**Matching a required minimum direct gap within crystals of three elements**

Using revPBE in GPAW, we calculate the minimum direct gap of 8 crystals of three elements in sequence until one reaches 0.5 eV within 0.1 eV. The structures used here were obtained from an earlier relaxation with PBEsol. Known values of mean atomic mass for the candidates are as follows.

```
candidate	structure	mean atomic mass (u)
CsNbF6	R-3	42.5
Mg3ZnF8	Cmmm	24.2
PbZrO3	cubic perovskite	69.3
Sr2TiO4	I4/mmm	41.0
La3YO6	P3m1	60.2
PdPtSe4	P2_1/c	102.9
PbZrO3	Amm2	69.3
LaBrCl2	Pm	72.4
```

For crystals of three elements, a smaller minimum direct gap has mostly been found together with a higher mean atomic mass, and the selection relies on this. The first candidate is Mg3ZnF8, with a minimum direct gap of 6.0 eV. Too high: the next candidate needs a higher mean atomic mass. PdPtSe4, at 102.9 u, yields 0.5 eV. No further candidates need to be examined, since this crystal meets the tolerance.